Search among 8 crystals of two elements for an effective electron mass of 0.21 mₑ, tolerance 0.03 mₑ. Each candidate run separately with HLE17 in VASP. Structures were relaxed beforehand with a different method, HSE06. Each candidate already has a calculated band gap. The values are below.

| candidate | structure | band gap (eV) |
|---|---|---|
| AlN | wurtzite | 4.88 |
| ZnTe | P6_422 | 0.88 |
| PbSe | rock salt | 1.17 |
| Ta2O5 | C2/m | 3.31 |
| BeTe | zinc blende | 3.16 |
| CaO | rock salt | 4.51 |
| ZrO2 | P2_1/c | 4.03 |
| PbTe | rock salt | 1.41 |

We pick using a trend seen before in crystals of two elements. Those with a larger band gap mostly have a larger effective electron mass. The trend is not assumed beyond crystals of two elements. Run 1 is AlN. Its effective electron mass comes out at 0.33 mₑ. Too high. Next comes CaO, whose band gap is smaller at 4.51 eV. Its result is 0.67 mₑ. CaO does not follow the rule. Other factors besides band gap matter. Going on. Over target, so smaller band gap next. Candidate Ta2O5, band gap 3.31 eV. Result: 0.82 mₑ. Ta2O5 breaks the trend. Cannot rely on band gap alone. Search goes on. Over target, so smaller band gap next. Candidate PbTe, band gap 1.41 eV. Result: 0.18 mₑ. The crystal we looked for is found. The search ends.